The question is at what biaxial strain in the (11-20) plane the mean nearest-neighbour distance of W4MoN5 (P-6m2) reaches 2.156 Å, to within 0.001 Å. It is answered by calculations with r2SCAN in VASP 6.6.1. Runs can only be done at -1.5, -1, -0.5 and 0 %. Nothing in between is available.

First run at −1 %: 2.164 Å. −1.5 % was chosen next because stretching a crystal usually moves its atoms apart and the last value was too high. It comes out at 2.156 Å. That is near enough to 2.156 Å. Search finished after two runs.